Here the search runs over 14 crystals of two elements: the aim is a cohesive energy of 3.88 eV/atom, within 0.20 eV/atom, and each candidate is calculated on its own with RPA@HF in VASP 6.6.1. The crystal structures had already been relaxed with r2SCAN+rVV10 before these calculations were made.

For every candidate, the mean atomic mass is known in advance:

\begin{tabular}{lrr}
\hline
candidate & structure & mean atomic mass (u) \\
\hline
ZnS & Cmcm & 48.72 \\
CO2 & P4\_2/mnm & 14.67 \\
CO2 & Pbcn & 14.67 \\
CS2 & rutile & 25.38 \\
BeC2 & rutile & 11.01 \\
CO2 & rutile & 14.67 \\
BN & P6\_3/mmc & 12.41 \\
CdS & Cmcm & 72.23 \\
MoSe2 & R3m & 84.63 \\
PbS & P4/nmm & 119.63 \\
BP & P6\_3/mmc & 20.89 \\
BN & wurtzite & 12.41 \\
BN & zinc blende & 12.41 \\
CO2 & Cmce & 14.67 \\
\hline
\end{tabular}

For crystals of two elements, past results indicate that the mean atomic mass and the cohesive energy tend to move in opposite directions. A higher mean atomic mass therefore points to a lower cohesive energy, which informs the next choice.

First up is CdS: its cohesive energy comes out at 2.32 eV/atom. Since the value is below the target, a crystal with a lower mean atomic mass comes next. CS2, whose mean atomic mass is 25.38 u, yields 3.70 eV/atom. With that result, the search has found its crystal, after two runs.